### Biaxial strain in the (110) plane as a control on the mean nearest-neighbour distance of Hf3TiCN3 (P4mm)

Using PBE in VASP, we searched for the biaxial strain in the (110) plane giving a mean nearest-neighbour distance of 2.2043 Å for Hf3TiCN3 (P4mm), to within 0.0020 Å. Runs were possible only at -2, -1, 0, +1 and +2 %.

A first run at -1 % gave 2.1738 Å. The value was too low. Since stretching a crystal usually moves its atoms apart, the next run used +1 %, which gave 2.1993 Å.

The change was in the right direction but too small, so we went on to +2 %, which gave 2.2043 Å. This met the target of 2.2043 Å within the tolerance after three runs in total.